Search among 10 crystals of space group P3m1 for a longitudinal speed of sound of 8.8 km/s (tolerance 0.1 km/s). Each candidate run separately, LDA in SIESTA.

Candidates with their volume per atom, as calculated before:

```
candidate	volume per atom (Å³)
Zn2AsBr	24.140
NaLi5P2	15.426
LiInSe2	24.904
MgCdHgS3	23.726
LiInS2	21.763
MgZnPI	26.447
MgCd2Se3	26.522
MgBeO2	9.219
MgCdHgTe3	33.248
MgCdHgSe3	27.180
```

Earlier results for crystals of space group P3m1 show that a larger volume per atom mostly goes with a lower longitudinal speed of sound. This guides the choice of candidates here.

The first candidate, MgCdHgS3, gives 4.1 km/s. This is too low, so the next candidate has a smaller volume per atom: MgBeO2, with 9.219 Å³. It gives 8.8 km/s. This crystal fits. No further candidates checked.